Ti (hcp): setting the mean nearest-neighbour distance by biaxial strain in the (10-10) plane

At what biaxial strain in the (10-10) plane does the mean nearest-neighbour distance of Ti (hcp) reach 2.714 Å, within 0.004 Å? Calculations with LDA in VASP 6.6.1 answer this. For this search, the available settings are -2.4, -1.6, -0.8 and 0 %. Values in between cannot be calculated.

At -0.8 %, the first run gives 2.776 Å. We know that stretching a crystal usually moves its atoms apart. The current value is too high. This points to -1.6 % as the next setting. The result is 2.746 Å. Draw a straight line through the last two results. It hits the target at about -2.45 %. We run the nearest setting, -2.4 %, and get 2.716 Å. That is close enough to 2.714 Å. The search stops after three runs.